In this example we search for a value of the strain along [001] under uniaxial stress. At that value, the uniaxial stress of SnPbTeSe (P4/mmm) should be 2.25 GPa, give or take 0.30 GPa. We use PET-OMAD-S in UPET 0.3.1 for every run. Keep in mind that only a few settings are available. They are -3, -1.5, +1.5 and +3 %.

Let us start with −1.5 %. The result is −2.03 GPa.

The current value is too low. Here the physics helps, since more stretching needs more tensile stress. The next setting is therefore +3 %. It gives 2.99 GPa.

The results at −1.5 % and +3 % bracket the target. We choose +1.5 %, a setting between the two. The result is 1.63 GPa.

No setting hits the target this time. The neighbours +1.5 % and +3 % give results on either side of 2.25 GPa. Neither is within the tolerance. The nearer one is +1.5 %, at 1.63 GPa. If we join the two results with a straight line, it reaches the target at about +2.2 %.